The question is which of 9 crystals that contain antimony has a Debye temperature of 209 K, within 6 K. We calculate the Debye temperature with PET-OMat-S+D3(BJ) in UPET 0.3.1, one candidate at a time. Below is the mean atomic mass of each candidate, which is available before any of the new calculations.

| candidate | structure | mean atomic mass (u) |
|---|---|---|
| Mg2Ge2Sb3As | C2 | 79 |
| InAlSb2 | P3m1 | 96 |
| Al4GaInSb2As4 | Cm | 70 |
| Al2GaInSb2As2 | Pm | 79 |
| Cs5Sr2Sb3 | I4/mmm | 121 |
| AlGa4InSb6 | R3 | 96 |
| Al6SbAs3P2 | Cm | 48 |
| InSb | wurtzite | 118 |
| Al2SbAs | P3m1 | 63 |

Among crystals that contain antimony, a higher mean atomic mass has mostly gone together with a lower Debye temperature in earlier results. That trend helps decide which candidate to try next.

A first run for Al2GaInSb2As2 yields 262 K. The target lies lower, so we went to a crystal with a higher mean atomic mass: InAlSb2, at 96 u, which gives 211 K. This crystal is the one we were looking for, so the search stops here.